At what biaxial strain in its plane does the mean nearest-neighbour distance of PtSeS (single layer) come to 2.439 Å, within a tolerance of 0.002 Å? This is settled by calculations at the r2SCAN level in GPAW 26.7.0. Calculations are, however, available only at -3, -1.5, 0, +1.5 and +3 %, so the answer must be drawn from these settings alone.

At 0 %, the calculation yields 2.427 Å. +3 % is the setting taken next. The reasoning is straightforward: the value is at present too low, and stretching a crystal usually moves its atoms apart. At +3 % the calculation gives 2.450 Å. On a linear estimate, the target should be met at approximately +1.6 %. The closest setting on offer is +1.5 %, and there the result is 2.438 Å. The target of 2.439 Å is thereby met to within the tolerance, and the search stops here.